## On the biaxial strain in the (001) plane required for a chosen volume per atom in PtSb2 (Pa-3)

This search looks for the biaxial strain in the (001) plane at which the volume per atom of PtSb2 (Pa-3) equals 24.15 Å³, with a tolerance of 0.06 Å³. The calculations are done with PET-OMat-S in UPET 0.3.1. Calculations are available only at 0, +1, +2 and +3 %.

A first calculation at 0 % yields 23.40 Å³. The value so far is too low. Since stretching a crystal usually gives it more volume, the next setting is +1 %. It gives 23.71 Å³. By a linear estimate from the two most recent runs, the target lies at about +2.4 %. At +2 %, the nearest available setting, the result is 24.03 Å³. The direction was right and the step too short. At +3 %, further on, the value is 24.33 Å³. The target of 24.15 Å³ falls between the results of the neighbouring settings +2 % and +3 %. Both results lie outside the tolerance, so no setting is found. Of the two, +2 % comes closest, with 24.03 Å³. Interpolating linearly gives about +2.4 %.